### Tuning the mean nearest-neighbour distance of GaBAsN (P-6m2) through the biaxial strain in the (0001) plane

It is to be determined at which biaxial strain in the (0001) plane a mean nearest-neighbour distance of 1.8968 Å ± 0.0020 Å is obtained for GaBAsN (P-6m2). rev-vdW-DF2 calculations are run in Quantum ESPRESSO 7.5 for this. The runs are restricted to -1, -0.5, 0, +0.5 and +1 %.

The first run is made at +0.5 %, and 1.9163 Å is obtained.

It is known that stretching a crystal usually moves its atoms apart. With the current value too high, the search was therefore moved to -0.5 %, which gave 1.8972 Å.

The target of 1.8968 Å is reached within the tolerance. No further settings were tried.